The question was at which pressure the lattice parameter a of Ba3ZrSn2O9 (P4/mmm) reaches 4.1037 Å, within 0.0030 Å. I answered it with PBEsol calculations in VASP 6.6.1. For the setting itself, the options are limited to 0, 2, 4, 6 and 8 GPa.

I started at 0 GPa, which gave 4.1624 Å. With the current value too high, and given that pressure usually shortens the lattice parameters, the sensible next step was 2 GPa. It produced 4.1449 Å.

A linear estimate from the last two runs gives about 6.7 GPa. Running at 6 GPa, the nearest setting available, gave 4.1128 Å. A straight line through the last two runs reaches the target at about 7.1 GPa. The nearest setting available is 8 GPa, which gave 4.0980 Å. Neither of the adjacent settings 6 GPa and 8 GPa gets within the tolerance, although 4.1037 Å lies between what they give. The best of them is 8 GPa, with 4.0980 Å. By linear interpolation the target would be reached at about 7.2 GPa, which is not one of the available settings.